The aim is to find the thickness of a film with (010) faces at which the minimum direct gap of InAgS2 (Pna2_1) reaches 1.319 eV, within 0.050 eV, using r2SCAN calculations in the unnamed plane-wave code. Runs are possible only at the following settings: 4.1, 8.2, 12.3 and 16.3 Å.

The first run, at 8.2 Å, gives 1.647 eV.

That is too high, and one run does not show which way to go, so a second run follows at 4.1 Å. It gives 2.551 eV.

That step went the wrong way, so the next run is at 16.3 Å, on the other side. It gives 1.326 eV.

Here the result falls within the tolerance around the target 1.319 eV, and the search ends.